We search 8 crystals that contain nitrogen for a minimum direct gap of 2.29 eV, within 0.03 eV. Each candidate is calculated in turn with LAK in VASP. Relaxation of the structures was done earlier with PBEsol, not with the method used here.

The mean atomic mass of each candidate is already known. It is listed below.

```
candidate        mean atomic mass (u)
Sc2AlN3 (Immm)                     26
Sc2GaN3 (Immm)                     34
Sc2InN3 (Immm)                     41
InAlN2 (P-6m2)                     42
Sc3InN4 (Pmmm)                     38
AlGa2N3 (Imm2)                     35
Sc5GaIn2N8 (Cm)                    40
ScAlN2 (C2/m)                      25
```

Earlier data on crystals that contain nitrogen show a trend. A higher mean atomic mass mostly comes with a smaller minimum direct gap. The search begins with Sc3InN4. The calculated minimum direct gap is 1.33 eV. Too low. Next is Sc2AlN3, whose mean atomic mass is lower at 26 u. The result is 2.28 eV. This crystal matches the target. No further candidates are needed.